Target: a maximum atomic spin moment of 0.64 μB for VSe2 (CdI2 type), with a tolerance of 0.01 μB. We vary the pressure and calculate each case with PBEsol in GPAW 26.7.0. We used structures already relaxed with rVV10 and did not relax them again. The settings we can actually compute are 0, 0.5, 1 and 1.5 GPa, and no others.

At 0 GPa the result is 0.75 μB. The first run used an end of the available range and gave a value above the target. Only settings on one side remain, so 0.5 GPa is run next. It gives 0.71 μB. Fit a straight line to the last two results and the target lands at roughly 1.37 GPa. At 1.5 GPa, the nearest setting, we get 0.64 μB. That lands within the tolerance around the target 0.64 μB, and we stop.